## A target volume per atom among crystals that contain oxygen

This section searches 12 crystals that contain oxygen for one with a volume per atom of 12.05 Å³, to within 0.20 Å³. Candidates are calculated one at a time with SevenNet-0 in SevenNet 0.13.0.

The table below lists the candidates together with their mean atomic mass, which is already known.

| candidate | structure | mean atomic mass (u) |
|---|---|---|
| LuYSc2O6 | P4/mmm | 44.98 |
| CaMgC2O6 | R-3 | 18.44 |
| CaCuO2 | P4/mmm | 33.91 |
| Al3BiO6 | C2 | 38.59 |
| SrCaZr2O6 | I-42m | 40.61 |
| CaSc2HfO6 | P4/mmm | 40.45 |
| LiH2ClO | Cmcm | 12.08 |
| Sr4Zr2SnPbO12 | P4/m | 52.54 |
| CaTiO3 | I4/mcm | 27.19 |
| Ba2ZrO4 | I4/mmm | 61.41 |
| CaFePb2O4 | Pmmm | 71.79 |
| Mg5ZnO6 | P-6m2 | 23.57 |

Earlier results for crystals that contain oxygen indicate that a higher mean atomic mass mostly goes together with a larger volume per atom. The choice of candidates was based on this.

The first calculation is made for Ba2ZrO4 and gives 17.55 Å³.

This is too high, so a crystal with a lower mean atomic mass is tried next: LiH2ClO, whose mean atomic mass is 12.08 u. It gives 11.49 Å³.

A straight line through the last two results puts the target at a mean atomic mass of about 16.64 u. Of the remaining candidates, CaMgC2O6 comes nearest, with 18.44 u, and it gives 11.05 Å³.

The result for CaMgC2O6 moved away from the target, contrary to the rule of thumb, which shows that the mean atomic mass is not the only factor. The search nevertheless continues. Since the result lies below the target, the next candidate should have a higher mean atomic mass. This is Mg5ZnO6, with 23.57 u, and its calculation gives 11.42 Å³.

A linear estimate from the two most recent results places the target near a mean atomic mass of 32.30 u. Among the crystals left, CaCuO2, with 33.91 u, is closest and yields 12.00 Å³.

This value meets the target within the tolerance, so this crystal is the one being looked for.